### A target minimum direct gap among crystals that contain phosphorus

This part of the data set looks for a crystal among 12 crystals that contain phosphorus whose minimum direct gap is 1.214 eV, to within 0.100 eV. Candidates are calculated one after the other with LDA in Quantum ESPRESSO 7.5. Structural relaxation was done in a separate, earlier step with PBEsol, and the values here were computed on the resulting structures.

Each candidate's mean atomic mass was already known, and these values are collected below.

```
candidate    structure  mean atomic mass (u)
NaAg2PS4         I-42m                  49.7
BPO4                C2                  17.6
AlGa2P3           Imm2                  43.2
RuP2              Pnnm                  54.3
GaInP2            P3m1                  61.6
Al2GaP3           P3m1                  36.1
NaSrP            P-62m                  47.2
Al2GaAs2P         P3m1                  50.8
SrIn2P2       P6_3/mmc                  75.8
Al2In3P5         I-4m2                  55.3
Al2GaSbP2         P3m1                  51.2
BP         zinc blende                  20.9
```

Among crystals that contain phosphorus, earlier results indicate that a higher mean atomic mass mostly goes with a smaller minimum direct gap, so the search was steered by the mean atomic mass of each candidate. Calculating Al2GaP3 first yields a minimum direct gap of 1.921 eV. That result is too high, so the next candidate is a crystal with a higher mean atomic mass: NaSrP, whose mean atomic mass is 47.2 u. It gives 1.185 eV. With this the search ended, since this crystal meets the target of 1.214 eV, after two runs in total.